At what biaxial strain in the (001) plane does the maximum atomic spin moment of MnFeNi3Pd3 (P-4m2) reach 3.695 μB, to within 0.005 μB? In this example we answer that question with PBEsol calculations in VASP. Runs are possible at -2, -1, 0, +1 and +2 %, and at no other settings in between or beyond these.

We begin at 0 %, which gives 3.676 μB. This is below the target. To see which way to move, we need a second run, so we try +2 % and get 3.714 μB. A straight line through the last two runs reaches the target at about +1.0 %. The nearest setting available is +1 %, which gives 3.698 μB. This lies within the tolerance, so the search is finished after three runs.